**Strain along [11-20] under uniaxial stress required for a target transverse strain in LuY2Ni3Sb3 (P3m1)**

At which strain along [11-20] under uniaxial stress does the transverse strain of LuY2Ni3Sb3 (P3m1) reach −0.48 %, within 0.05 %? This is answered with PET-MAD-S 1.6+D3(BJ) calculations in UPET. The available settings are limited to -2, -1, +1 and +2 %.

At −2 % the result is 0.54 %. A crystal that is stretched in one direction usually shrinks across it. With the value too high, the next run uses +1 % and gives −0.24 %. A straight line through the last two runs reaches the target at about +1.9 %. The nearest available setting, +2 %, gives −0.47 %. The target is −0.48 %, and this result is within tolerance. The search ends after three runs.